### Finding a wanted maximum gap near the Fermi level among indium-doped crystals

The question is which of 13 indium-doped crystals has a maximum gap near the Fermi level of 2.69 eV, within 0.10 eV. I calculated the maximum gap near the Fermi level for one candidate at a time, with PBE in CP2K.

From earlier calculations we have the distance to the site's neighbours for each candidate:

```
candidate  crystal structure                                                             defect  mean distance to neighbours (Å)
SiGe             zinc blende                                         In-doped, cell of 54 atoms                             2.58
KLaTi2O6                Amm2                                         In-doped, cell of 30 atoms                             2.17
YGa3N4                  P3m1                                         In-doped, cell of 32 atoms                             2.18
AlAs             zinc blende                                         In-doped, cell of 54 atoms                             2.63
Si3Ge                   Pmm2  In-doped, +1% biaxial strain in the (100) plane, cell of 32 atoms                             2.55
Si3Ge3N8                  Pm                                         In-doped, cell of 28 atoms                             2.05
YF3                ReO3 type                                         In-doped, cell of 32 atoms                             2.14
SnO2                    Pa-3                                         In-doped, cell of 24 atoms                             2.20
GeO2                P4_2/mnm                                         In-doped, cell of 24 atoms                             2.11
CdF2                fluorite                                         In-doped, cell of 24 atoms                             2.29
Si2Ge                   P3m1                                         In-doped, cell of 24 atoms                             2.56
MgZnO2                P4/mmm  In-doped, +3% biaxial strain in the (001) plane, cell of 32 atoms                             2.24
ZnHg2Te3                  C2                                         In-doped, cell of 24 atoms                             2.94
```

Among indium-doped crystals, a larger distance to the site's neighbours mostly goes with a smaller maximum gap near the Fermi level. That is what earlier results show. It guided my choice here.

In-doped YGa3N4 came first. Its maximum gap near the Fermi level is 1.26 eV. This falls short. In-doped Si3Ge3N8 has a smaller distance to the site's neighbours, 2.05 Å, so I tried it next. It gives 2.65 eV. So this is the crystal that meets 2.69 eV.